## The strain normal to the plane of CaZnCdSb2 (P3m1) as a function of biaxial strain in the (0001) plane

The aim here is to find the biaxial strain in the (0001) plane at which the strain normal to the plane of CaZnCdSb2 (P3m1) reaches −1.1 %, within 0.2 %. The calculations use PBEsol in VASP. Only the settings -2, -1, +1 and +2 % were available for the calculations.

At −2 %, the first calculation gives 1.6 %. The value so far is too high. Since a crystal that is stretched in a plane usually gets thinner across it, the next setting should lie on the side that corrects this, so we try +1 %, which gives −0.8 %. That moved in the right direction, though not far enough. The next run is further on, at +2 %, with −1.6 %. Between the neighbouring settings +1 % and +2 %, the result passes from one side of −1.1 % to the other, yet neither value is within the tolerance. We therefore keep +1 %, which gives −0.8 %. A straight line through the two results suggests that the target would be met at about +1.4 %.

For reference, every run from this section is collected in the following table, in the order it was carried out.

| strain (%) | normal strain (%) |
|---|---|
| −2 | 1.6 |
| 1 | −0.8 |
| 2 | −1.6 |